This search looks for a band gap of 1.8 eV, within 0.1 eV, among 13 crystals that contain oxygen. Each candidate is calculated in turn with r2SCAN+rVV10 in VASP. Structural relaxation preceded these calculations and used HSE06.

For guidance, the known mean atomic mass of each candidate appears below.

| candidate | mean atomic mass (u) |
|---|---|
| NaFeBi2O6 (R3) | 59.28 |
| LaGaAu2O4 (C2/m) | 83.32 |
| LaInAu2O4 (C2/m) | 88.96 |
| AlBiO3 (R3c) | 56.79 |
| ZrSn3O8 (Immm) | 47.95 |
| TaBiO4 (I4_1/amd) | 75.65 |
| La2NiO4 (I4/mmm) | 57.22 |
| LaLu3Al4O12 (Im-3m) | 48.19 |
| SnO2 (rutile) | 50.24 |
| LuBiO4 (I4_1/a) | 74.66 |
| LaAlO3 (cubic perovskite) | 42.78 |
| Ta2O5 (Cmmm) | 63.13 |
| ZrSnO4 (I4_1md) | 45.66 |

Previous results on crystals that contain oxygen indicate that the band gap is mostly smaller where the mean atomic mass is higher. The search relies on this trend.

Ta2O5 is calculated first. The result is 2.7 eV. The value lies above the target, so we move to a higher mean atomic mass. TaBiO4 has 75.65 u and gives 3.3 eV. TaBiO4 departs from the expected trend. Its result lies further from the target. Other factors besides the mean atomic mass must matter. Since the value is above the target, we try LaInAu2O4, with a higher mean atomic mass of 88.96 u. This gives 1.7 eV. It matches 1.8 eV within the tolerance. The search ends after three runs.